## Finding a crystal with a specified Young's modulus among crystals of three elements

This search looks for a Young's modulus of 277.7 GPa, within 10.0 GPa, among 17 crystals of three elements. Each candidate is calculated in turn with PET-OMat-S in UPET 0.3.1. The table gives the volume per atom of the candidates, taken from earlier calculations.

| candidate | volume per atom (Å³) |
|---|---|
| CdSn3S4 (Pm-3m) | 24.0 |
| MnAlCo2 (P4_2/mmc) | 11.5 |
| ZrFePd (Imma) | 16.3 |
| Hf2RuN3 (I4/mmm) | 11.2 |
| Al4CuAu (I422) | 16.3 |
| NbNiSi4 (R-3m) | 15.0 |
| Cd3HgSe4 (P-43m) | 30.1 |
| TiNi4W (F-43m) | 12.3 |
| Rh4SiAs (R-3m) | 15.2 |
| VPbO4 (Cmmm) | 12.4 |
| Ir3WO8 (P2/m) | 11.3 |
| NbAlB4 (Pmmm) | 9.0 |
| NiPtRu2 (P3m1) | 13.6 |
| CoSnF6 (Fm-3m) | 16.5 |
| CoCuRu2 (P-6m2) | 12.7 |
| LuInCo2 (Pmma) | 17.3 |
| Ni4RuSi10 (Immm) | 13.7 |

In earlier results for crystals of three elements, a larger volume per atom usually accompanies a lower Young's modulus. Candidates are chosen with this in mind.

We start with NbAlB4, which gives 363.1 GPa. This exceeds the target. The next candidate has a larger volume per atom. We choose NiPtRu2, with 13.6 Å³, which yields 258.6 GPa. We draw a straight line through the last two results. It places the target near a volume per atom of 12.8 Å³. The nearest remaining candidate, CoCuRu2 at 12.7 Å³, gives 283.0 GPa. It matches 277.7 GPa within the tolerance. The search ends after three runs.